Calculations with PBEsol in VASP 6.6.1 are used to determine the biaxial strain in the (001) plane at which the in-plane stress of ZnCd3S4 (Pm) equals 0.78 GPa, within 0.10 GPa. Calculations are available only at the following settings: -1, -0.5, +0.5 and +1 %.

At +0.5 %, the first run yields 0.54 GPa.

It is known that more stretching needs more tensile stress. As the value was too low, the search moved to +1 %, and the result was 1.08 GPa.

Neither +0.5 % nor +1 % gives a result within the tolerance of the target value, although the target of 0.78 GPa lies between their results and no setting lies between them. The best available result is 0.54 GPa, at +0.5 %. By linear interpolation, the target would be reached near +0.72 %.